The task is to pick, from 11 crystals of space group I4/mmm, a crystal whose density is 7.78 g/cm³, within 0.20 g/cm³. The density is computed with rVV10 in VASP, one candidate after another. The table below lists the mean atomic mass of each candidate, which is known in advance.

| candidate | mean atomic mass (u) |
|---|---|
| Al2Mo | 50 |
| Al2Ru | 52 |
| Al2Cu | 39 |
| InCo2Ni | 73 |
| Tl4BiSb3 | 174 |
| Hf2CS2 | 87 |
| WSi2 | 80 |
| LaNi2Si2 | 62 |
| ZnPb2Br6 | 107 |
| Sn | 119 |
| ZnPb2F6 | 66 |

Earlier results show that, for crystals of space group I4/mmm, those with a higher mean atomic mass mostly have a higher density. The choice of candidates follows this. The first candidate is WSi2, with a density of 9.57 g/cm³. This is too high. Going to a lower mean atomic mass leads to Al2Cu, at 39 u, which gives 4.42 g/cm³. Fitting a straight line to the last two results suggests a mean atomic mass of about 66 u. Among the remaining candidates, ZnPb2F6 (66 u) is nearest, and it gives 7.70 g/cm³. With 7.70 g/cm³, ZnPb2F6 is within tolerance, and the search stops after three runs.